In search of the right biaxial strain in the (110) plane: the mean nearest-neighbour distance of TaMoN (P4/nmm)

For TaMoN (P4/nmm), I searched for the biaxial strain in the (110) plane that sets its mean nearest-neighbour distance to 2.1965 Å, within 0.0020 Å, using r2SCAN in VASP. Only the following settings could be computed: -2.25, -1.5, -0.75 and 0 %.

My first run, at -0.75 %, gives 2.1830 Å.

So far the value was too low. It is well established that stretching a crystal usually moves its atoms apart, so the next setting to try was 0 %, and it gave 2.1977 Å.

That is close enough to the target of 2.1965 Å, so the search ends after two runs.